Finding the pressure that gives ZrHfO4 (R-3m) a chosen mean nearest-neighbour distance

For ZrHfO4 (R-3m), the mean nearest-neighbour distance should reach 2.1930 Å, within 0.0009 Å. The task is to find the pressure at which this happens. Each run is a MACE-MPA-0 calculation in MACE. The calculations can only be done at 0, 1.5, 3, 4.5 and 6 GPa.

I started at 0 GPa. This gives 2.2014 Å.

So far the result is too high. Since pressure usually brings the atoms closer together, the next setting should be 1.5 GPa. The run with 1.5 GPa gives 2.1968 Å.

I drew a straight line through the last two results. It meets the target at about 2.7 GPa. The nearest setting is 3 GPa, which gives 2.1924 Å.

The target of 2.1930 Å is met within the tolerance. The search took three runs.